**Search for the share of Zn replaced by Cd that gives ZnTe (zinc blende) a target volume per atom**

The share of Zn replaced by Cd is to be found at which ZnTe (zinc blende) has a volume per atom of 27.556 Å³, within 0.300 Å³. Calculations are done with bond-order in LAMMPS. Runs are restricted to the settings 0, 25, 50, 75 and 100 %.

A first run at 100 % gives 34.089 Å³.

An extreme setting was used first and produced a result above the target. Only one side of the range is left to search. 50 % gave 30.609 Å³.

The last two runs, joined by a straight line, point to about 6 %. At 0 %, the nearest available, 27.392 Å³ is obtained.

The target of 27.556 Å³ is met within the tolerance. The search is complete after three runs.